**Mean nearest-neighbour distance of crystals of three elements: search for a target value**

Which of 12 crystals of three elements has a mean nearest-neighbour distance of 2.1709 Å, within 0.0400 Å? Candidates were calculated one at a time with PET-OMAD-S in UPET. Known values of the mean atomic mass for the candidates were as follows:

| candidate | mean atomic mass (u) |
|---|---|
| CuAu2Sn3 (P-3m1) | 135.60 |
| Zn2SeS (P4/mmm) | 60.45 |
| LuInPd2 (Heusler) | 125.66 |
| Rb6Te2Se (Immm) | 94.11 |
| Ga3AlN4 (Pmc2_1) | 36.52 |
| BaMg2Bi2 (P-3m1) | 120.78 |
| MgHgS2 (Cm) | 72.25 |
| Na6ZnS4 (P6_3mc) | 30.14 |
| La4P3N (Pm-3m) | 82.82 |
| ScGaN2 (P-4m2) | 35.67 |
| Y2AlN3 (C2/m) | 41.14 |
| In2BiSb (P2_1/m) | 140.09 |

Previous results for crystals of three elements indicated that the mean nearest-neighbour distance mostly rose with the mean atomic mass, those with a higher mean atomic mass having a larger mean nearest-neighbour distance. The search followed this.

First, BaMg2Bi2 was calculated: 3.0700 Å.

The value was above the target. A lower mean atomic mass was needed, and Y2AlN3, at 41.14 u, gave 2.1752 Å.

The crystal sought had been found, after two runs.